The target is a density of 5.829 g/cm³ for ZrHfSi2O8 (I-4m2). A deviation of up to 0.007 g/cm³ is acceptable. We change the strain along [100] under uniaxial stress and calculate with PET-MAD-S 1.6 in UPET. Keep in mind that only a few settings are available. They are -1.2, 0, +1.2 and +2.4 %.

We begin at 0 %. The first run gives 5.780 g/cm³.
The current value is too low. Here the physics helps, since stretching a crystal usually lowers its density. The next setting is therefore −1.2 %. It gives 5.824 g/cm³.
This is within the tolerance. So the search stops here.